### Search over thickness of a film with (100) faces for a target surface energy in ZrHfAu4 (C2/m)

This entry records the search for the thickness of a film with (100) faces at which the surface energy of ZrHfAu4 (C2/m) reaches 1.799 J/m², within 0.003 J/m². Each run is a PBEsol calculation performed in GPAW. Calculations are available only at the following settings: 4.4, 8.7, 13.1 and 17.4 Å.

The search begins at 4.4 Å, where the result is 1.585 J/m². At the extreme setting used first, the value was too low. This leaves only the settings on one side to be tried. The run at 13.1 Å gives 1.797 J/m². The result is within the tolerance, so no further run is needed. In total, two runs were made.